**Finding the biaxial strain in the (001) plane that gives BaSrZrTiO6 (Pmm2) a chosen minimum direct gap**

For BaSrZrTiO6 (Pmm2), the question is at which biaxial strain in the (001) plane the minimum direct gap reaches 2.803 eV, within 0.030 eV. Calculations with PBEsol in the unnamed code answer it one run at a time. Only the following settings can be computed: 0, +1.5, +3 and +4.5 %.

A first calculation at +1.5 % yields 2.648 eV. Since the result lies below the target and one run says nothing about the trend, a second run follows at 0 %. The result is 2.822 eV. That result lies within the tolerance, and the search ends here, after two runs. Between the calculated points, the exact value of 2.803 eV would fall at roughly +0.16 %.